Problem: find the strain along [0001] under uniaxial stress for which the minimum direct gap of ZnTe (wurtzite) equals 1.16 eV within a tolerance of 0.01 eV. Calculations use WC in FLEUR. Before the calculations, each structure was relaxed using PBEsol. Consider only 0, +0.8, +1.6 and +2.4 %, since runs at any other setting are not possible here.

Start with 0 %. The result is 1.27 eV. At the outermost setting the value is too high. The remaining candidates all lie on one side, and the next is +0.8 %. This run gives 1.21 eV.

Drawing a straight line through the last two results puts the target near +1.47 %. The closest setting available is +1.6 %. It gives 1.15 eV. The target is met at +1.6 %, where the calculation gives 1.15 eV. This required three runs.